## Screening crystals of four elements for a target formation energy

I want to find which of the 12 crystals of four elements reaches a formation energy of −2.59 eV/atom, within 0.10 eV/atom. To answer this I calculate one candidate at a time with PBEsol in Quantum ESPRESSO. The mean atomic mass is already known for every candidate and is listed below.

| candidate | mean atomic mass (u) |
|---|---|
| NaLiTi2O4 (C2/m) | 23.71 |
| HfTiWSi6 (P2) | 64.30 |
| ZrMoSi3Ge (Amm2) | 57.34 |
| InCuAgSn (Pm) | 101.24 |
| Mg4HfTiO8 (P222_1) | 32.25 |
| TiTa2Al8W (Imm2) | 67.46 |
| ScAl2InN4 (P2/m) | 33.72 |
| La4MgZnO8 (Cmmm) | 55.24 |
| Mn2MoSiO7 (Cm) | 31.45 |
| AuHgTeI (Pmma) | 163.01 |
| HfSi3Ge2C2 (R3m) | 54.00 |
| BaZrGe2O7 (Imma) | 44.16 |

Earlier results for crystals of four elements show that those with a higher mean atomic mass mostly have a higher formation energy. I used this to guide the choice.

First run: BaZrGe2O7, giving −2.35 eV/atom. The value lies above the target, which points to a lower mean atomic mass. The next candidate is ScAl2InN4, with 33.72 u, and it yields −1.08 eV/atom. This is against the rule of thumb: ScAl2InN4 lies further from the target than before. Other factors besides mean atomic mass play a part, so I keep searching. Since the result is above the target, I picked a crystal with a lower mean atomic mass: NaLiTi2O4, at 23.71 u. It gives −2.61 eV/atom. This is the crystal I was looking for, so the search ends here.